Screening crystals of two elements for a given value of density

Which of 14 crystals of two elements has a density of 8.5 g/cm³, within 0.3 g/cm³? The density is calculated with PBE in VASP 6.6.1, one candidate at a time. The mean atomic mass of each candidate is already known and is listed below.

```
candidate,structure,mean atomic mass (u)
Pt2B,P6_3/mmc,133.66
WMo4,I4/mmm,113.53
SiGe7,Pmm2,67.06
InTe,Pnnm,121.21
Cu2Te,C2/c,84.90
In2O3,C2/m,55.53
AlAg3,I4/mmm,87.65
Ti3C2,P6_3/mmc,33.52
SrPb3,Cu3Au type,177.30
FeCo3,Pmm2,58.16
AlN,WC type,20.49
Ge9Pb,Imm2,86.09
Ge3P4,Fd-3m,48.83
LaAs,P6_3/mmc,106.92
```

In earlier results for crystals of two elements, a higher density is mostly found together with a higher mean atomic mass. This helps in picking the next candidate.

For the first candidate, SrPb3, the calculated density is 9.1 g/cm³. With the value too high, a candidate with a lower mean atomic mass follows. Pt2B, whose mean atomic mass is 133.66 u, gives 17.1 g/cm³. The result for Pt2B moved away from the target, against the rule of thumb, so the mean atomic mass is not all that counts. The search continues. With the value too high, a candidate with a lower mean atomic mass follows. Ti3C2, whose mean atomic mass is 33.52 u, gives 4.5 g/cm³. A straight line through the last two results puts the target at a mean atomic mass of about 65.31 u. Of the candidates left, SiGe7 comes nearest (67.06 u), and it gives 4.8 g/cm³. This is too low, so a crystal with a higher mean atomic mass is next: WMo4, whose mean atomic mass is 113.53 u. It gives 11.6 g/cm³. According to a straight line through the last two results, a mean atomic mass of about 92.35 u should meet the target. The closest of the remaining crystals is AlAg3, with 87.65 u, which gives 8.5 g/cm³. With this, the search has found the crystal it was looking for after six runs.